# Picking, from crystals of space group P2, a crystal with a chosen minimum direct gap

The task is to find, among 10 crystals of space group P2, a crystal whose minimum direct gap is 6.22 eV within 0.20 eV. Each candidate is computed in turn with HSE06@PBE in GPAW 26.7.0. The crystal structures used here had previously been relaxed with PBEsol.

The table gives the known mean atomic mass of the candidates.

```
candidate  mean atomic mass (u)
HfSiO4                    45.10
ZnCdW2O8                  56.12
MgZnTe2O8                 39.41
SiGeO4                    27.45
HfGePbO6                  61.59
AuBiTe2O8                 65.76
ZrSiGeO6                  31.99
ZnHgTeSe                 118.14
SiCO4                     17.35
CaZnW2O8                  50.09
```

Since earlier results for crystals of space group P2 show that a higher mean atomic mass mostly comes with a smaller minimum direct gap, the mean atomic mass serves as a guide. For MgZnTe2O8, the first candidate, the result is 3.14 eV. Too low, then. Next is SiCO4, whose mean atomic mass of 17.35 u is lower, and it yields 8.68 eV. Drawing a straight line through the last two points suggests a mean atomic mass of roughly 27.15 u. We take SiGeO4, with 27.45 u, and obtain 6.34 eV. Here we have found the crystal in question, and no further run is needed.